The aim is to find, among 13 crystals that contain aluminium, one with a phonon-limited resistivity at 300 K of 10.48 μΩ cm (tolerance 2.00 μΩ cm). Candidates are calculated one by one using r2SCAN in the unnamed plane-wave code.

The candidates and their Drude plasma energies, as obtained in earlier calculations, are as follows:

| candidate | Drude plasma energy (eV) |
|---|---|
| Al3Ni2Pt (P4/mmm) | 6.8 |
| AlRh2W (P4/mmm) | 5.4 |
| Lu2AlSi2 (Immm) | 4.5 |
| TiTaAlW (P4mm) | 3.0 |
| Al2CoRu (P4/mmm) | 5.5 |
| Hf2Al3Ir (R-3m) | 4.1 |
| Al2CoCu (Heusler) | 6.3 |
| TiAl2Co (P4/mmm) | 4.6 |
| AlCu2 (Cmcm) | 7.8 |
| Al2NiRu (Heusler) | 4.9 |
| Li2TiAl (Heusler) | 3.5 |
| Al3PtRu2 (Cmmm) | 5.2 |
| Al3Co2Ag (P4/mmm) | 4.3 |

Earlier results for crystals that contain aluminium show that those with a higher Drude plasma energy mostly have a lower phonon-limited resistivity at 300 K, and this guided the choice of candidates. First candidate: AlCu2, 4.74 μΩ cm. The value is below the target, so Al2CoCu is chosen for its lower Drude plasma energy of 6.3 eV. Its result is 10.01 μΩ cm. As this is close enough to the target of 10.48 μΩ cm, no further crystals were examined.